At which biaxial strain in the (001) plane does the density of Zr3TiPt4Si4 (Pm) reach 10.85 g/cm³, to within 0.02 g/cm³? Calculations with PBEsol in the unnamed plane-wave code can answer that. The calculations can only be run at a fixed set of settings: -1, 0, +1 and +2 %.

The search opens at +1 %, with a result of 10.56 g/cm³. The result so far is too low, and physics points the way: stretching a crystal usually lowers its density. Moving accordingly to -1 % gives 10.84 g/cm³. This lands close enough to the target of 10.85 g/cm³, and the search stops there.